We look for the thickness of a film with (111) faces that brings the net spin moment per atom of Fe (bcc) to 2.69 μB, within 0.01 μB, calculating each setting with PBE in GPAW 26.7.0. Only the settings 4.1, 4.9, 5.7 and 6.6 Å are available, so the search is limited to these values.

We start at 4.1 Å and get 2.72 μB. The value from the first run, made at the extreme setting, is too high. With only one direction left, we take 5.7 Å next. The result is 2.66 μB.

With 4.1 Å and 5.7 Å on either side of the target, we try 4.9 Å in between and get 2.69 μB. The result matches the target within the tolerance, so we stop here.